### Finding a crystal with a set Debye temperature among crystals that contain iron

Among 12 crystals that contain iron, the aim was a Debye temperature of 375 K to within 8 K. Each candidate was calculated in turn with PET-OMat-S in UPET.

The table gives the mean atomic mass of each candidate, known in advance.

```
candidate      structure  mean atomic mass (u)
TaFe6Si6          P6/mmm                    53
LaFe5             P6/mmm                    70
Fe2Ni2Pd3Pt         Amm2                    93
MnFe2Co5Pt2         P4mm                    85
Fe7Co               Cmmm                    56
FeCoNi4Pt3            Cm                   104
MnFeNiPt            Cmmm                    91
TiFe6Si6          P6/mmm                    42
FePd              P4/mmm                    81
HfMn3Fe3Si5Ge         P1                    56
FeCo4Ni3            P3m1                    58
MnFe4Pd3Pt2           Pm                    99
```

We relied on a trend seen earlier for crystals that contain iron, where those with a higher mean atomic mass mostly had a lower Debye temperature.

The Debye temperature of MnFe4Pd3Pt2, the first candidate, was 343 K. To bring the value up, we picked Fe2Ni2Pd3Pt, with a lower mean atomic mass of 93 u, and obtained 354 K. Following a straight line through the last two points to a mean atomic mass of about 82 u, we chose FePd (81 u). The result was 382 K. This crystal was the one sought, which ended the search.